**Search over biaxial strain in the plane normal to [001] for a target pressure in Ti (P6/mmm)**

Calculations with r2SCAN in the unnamed plane-wave code were used to establish at which biaxial strain in the plane normal to [001] the pressure of Ti (P6/mmm) comes to -6.4 GPa, with a tolerance of 0.4 GPa. Runs can be carried out at -3.15, -0.94, +2.05, +3.32, +3.52 and +4.21 % and at no other settings.

The first setting tested was -3.15 %, giving 6.2 GPa. As the result is too high and stretching a crystal lowers the pressure in it, the search was moved accordingly. With -0.94 %, 1.7 GPa was obtained. A linear estimate from the last two results places the target near +3.04 %. The closest available setting is +3.32 %, which gave -5.3 GPa. Joining the last two results by a straight line puts the target at roughly +3.99 %. At +4.21 %, the nearest available setting, the result was -6.5 GPa. This is within the tolerance of the target, and the search was ended after four runs.